## Searching films that contain tantalum for a chosen density of states near the Fermi level

We're looking among 11 films that contain tantalum for one with a density of states near the Fermi level of 0.9 states/eV per atom, give or take 0.1 states/eV per atom. Each candidate is calculated with PBEsol in VASP, one after the other.

So before starting, here is the mean nearest-neighbour distance of each candidate, as found in earlier calculations.

| candidate | crystal structure | film | mean nearest-neighbour distance (Å) |
|---|---|---|---|
| TiTaO4(010) | Cmmm | 13.5 Å | 1.96 |
| TaSiGe(0001) | P3_212 | 13.3 Å | 2.60 |
| Ta2WMoSi8(010) | Cmm2 | 12.0 Å | 2.54 |
| Ta2W3Mo(010) | Cmm2 | 6.8 Å | 2.70 |
| TiTaCo2Si2(100) | Pmn2_1 | 7.3 Å | 2.33 |
| HfTa2C3(010) | Immm | 9.0 Å | 2.16 |
| Ta2NbSi6(001) | – | 13 Å, Ta at the surface | 2.57 |
| LiTa6Ga2C3(10-10) | – | 8 Å, Li at the surface | 2.27 |
| Ta3CN2(010) | Ama2 | 9.0 Å | 2.04 |
| Zr2Ta3(0001) | R-3m | 14.6 Å | 2.76 |
| Ta2NiPdB4(001) | – | 8 Å, Pd at the surface | 1.98 |

For films that contain tantalum, the mean nearest-neighbour distance and the density of states near the Fermi level have mostly risen together in earlier results: a larger mean nearest-neighbour distance, a higher density of states near the Fermi level. That tells us where to look next.

So we try TaSiGe(0001) first, and the density of states near the Fermi level is 0.6 states/eV per atom.

Since that's too low, we look for a larger mean nearest-neighbour distance. For Zr2Ta3(0001) the mean nearest-neighbour distance is 2.76 Å, and the result is 1.5 states/eV per atom.

Fitting a straight line through the last two results gives a mean nearest-neighbour distance near 2.65 Å. We pick Ta2W3Mo(010), at 2.70 Å, the nearest one left, and get 0.9 states/eV per atom.

This result falls within the tolerance, which makes this crystal the one being looked for.